The task was to find which of 8 crystals with the zinc-blende structure has a formation energy of −1.4542 eV/atom, within 0.0500 eV/atom. The formation energy was calculated for one candidate at a time with TPSS in VASP. The table below records the volume per atom of each candidate, as obtained in earlier calculations.

```
candidate,volume per atom (Å³)
BeO,6.961
InAs,29.274
InSb,35.971
AlSb,29.906
AlAs,23.240
TiN,12.151
GaAs,23.313
InN,16.022
```

The candidates were ordered using a trend found in earlier results for crystals with the zinc-blende structure: those with a larger volume per atom mostly had a higher formation energy.

The initial candidate, AlAs, yielded a formation energy of −0.4917 eV/atom.

To bring the value down, a smaller volume per atom was needed. InN, at 16.022 Å³, was calculated and returned 0.1047 eV/atom.

The result for InN moved away from the target, contrary to the rule of thumb, so the volume per atom was not all that counted. The search continued. With the result too high, the search moved to a smaller volume per atom: BeO (6.961 Å³), which gave −2.8149 eV/atom.

A straight line through the last two results put the target at a volume per atom of about 11.184 Å³. Of the remaining candidates, TiN came nearest (12.151 Å³) and gave −1.4398 eV/atom.

The requirement was met, and no further crystals were examined.